This search asks which of 11 films that contain magnesium reaches an ionisation energy of 4.904 eV, with a tolerance of 0.060 eV. The calculations use HSE06@PBE in GPAW 26.7.0 and treat the candidates one by one. The structures used here were not relaxed with the same method but had been relaxed beforehand with r2SCAN.

For each candidate we also know the band gap from previous calculations. These values are collected in the following table.

| candidate | crystal structure | film | band gap (eV) |
|---|---|---|---|
| MgPbSe2(11-20) | R-3m | 8.1 Å | 2.377 |
| MgS2(11-20) | R-3m | 5.9 Å | 2.105 |
| Mg2Cd2HgTeSe4(100) | C2 | 9.7 Å | 1.869 |
| MgSiN2(010) | Pna2_1 | 16.2 Å | 4.369 |
| MgPbTeSe(11-20) | R3m | 6.4 Å | 1.267 |
| MgTe(10-10) | P6_422 | 10.3 Å | 2.666 |
| MgCdTe2(11-20) | R3m | 4.6 Å | 3.108 |
| MgSiO3(0001) | R-3 | 13.7 Å | 5.406 |
| SrMgSe2(110) | P4/mmm | 5.9 Å | 2.342 |
| LiMgAs(110) | half-Heusler | 4.4 Å | 2.267 |
| MgCdSe2(11-20) | R3m | 4.3 Å | 3.321 |

A helpful pattern comes from earlier results for films that contain magnesium: when the band gap is larger, the ionisation energy is mostly higher too. We use this to decide where to look.

To get started, we calculate MgPbSe2(11-20) and obtain 5.547 eV.

To bring the value down toward the target, we pick a crystal with a smaller band gap, namely MgPbTeSe(11-20) with 1.267 eV. It yields 4.963 eV.

Since this result falls within the tolerance, we have found the crystal that matches 4.904 eV, after two runs.